The goal is the biaxial strain in the (010) plane that brings the in-plane stress of LiGaAsCl (I2_12_12_1) to -0.4 GPa, with a tolerance of 0.1 GPa. The runs use PBE in the unnamed code. The search is limited to the settings -2, -1, +1 and +2 %.

The search begins at +2 %, with a result of 0.7 GPa. The current result is too high, and more stretching needs more tensile stress. The next run therefore uses +1 % and yields 0.4 GPa. A straight line through the two latest results meets the target near -1.7 %, so the next run uses -2 % and returns -0.8 GPa. From a linear estimate on the last two points, the target lies at about -1.0 %. The run at the nearest setting, -1 %, gives -0.4 GPa. The result matches the target of -0.4 GPa within the tolerance, and the search stops after four runs.